In this exercise we look among 12 crystals that contain lanthanum for one with a volume per atom of 21.93 Å³, within 0.40 Å³. The volume per atom is calculated for one candidate at a time with r2SCAN in VASP.

Below you find the mean atomic mass of each candidate, taken as known before the search starts.

```json
[
  {"candidate": "LiLaCdAs2", "structure": "Pmmm", "mean atomic mass (u)": 81.6},
  {"candidate": "NaLaO2", "structure": "R-3m", "mean atomic mass (u)": 48.5},
  {"candidate": "LaNiO3", "structure": "cubic perovskite", "mean atomic mass (u)": 49.1},
  {"candidate": "SrLaCuO4", "structure": "I4mm", "mean atomic mass (u)": 50.6},
  {"candidate": "KLaRu2O6", "structure": "P4/mmm", "mean atomic mass (u)": 47.6},
  {"candidate": "Li2LaIn", "structure": "Heusler", "mean atomic mass (u)": 66.9},
  {"candidate": "LaWB4", "structure": "Cmmm", "mean atomic mass (u)": 61.0},
  {"candidate": "NaLaHfNbO6", "structure": "F-43m", "mean atomic mass (u)": 52.9},
  {"candidate": "LaI3", "structure": "P6_3/m", "mean atomic mass (u)": 129.9},
  {"candidate": "LaCu2", "structure": "P6/mmm", "mean atomic mass (u)": 88.7},
  {"candidate": "LaY3Ta2Nb2O16", "structure": "C2", "mean atomic mass (u)": 50.4},
  {"candidate": "La4Zr3O12", "structure": "R-3", "mean atomic mass (u)": 53.8}
]
```

Among crystals that contain lanthanum, earlier results show that the volume per atom is mostly larger when the mean atomic mass is higher, which gives us a sensible order in which to test the candidates. The first candidate is NaLaHfNbO6, and the calculation gives 13.18 Å³. That falls short of the target, so we move to LiLaCdAs2, which has a higher mean atomic mass of 81.6 u. The calculation gives 21.92 Å³. With this result the search is over, because this crystal is the one being sought.